# Finding the pressure that gives Ti2Ga (P6_3/mmc) a chosen density

Which pressure gives Ti2Ga (P6_3/mmc) a density of 6.204 g/cm³, within 0.020 g/cm³? We find out by calculation with LDA in the unnamed code. Only the settings 0, 2.5, 5 and 7.5 GPa are open to us.

At 0 GPa, the first run yields 6.089 g/cm³. At this point the value is too low. A known fact helps here: pressure raises the density. It points the search toward 5 GPa. The value for 5 GPa is 6.295 g/cm³. Draw a straight line through the last two results. It meets the target near 2.8 GPa. We run the nearest setting, 2.5 GPa, and get 6.194 g/cm³. That result is close enough to the target of 6.204 g/cm³. The search stops here.

The runs above are summarized in the table below. They appear in the order in which they were made.

| pressure (GPa) | density (g/cm³) |
|---|---|
| 0 | 6.089 |
| 5 | 6.295 |
| 2.5 | 6.194 |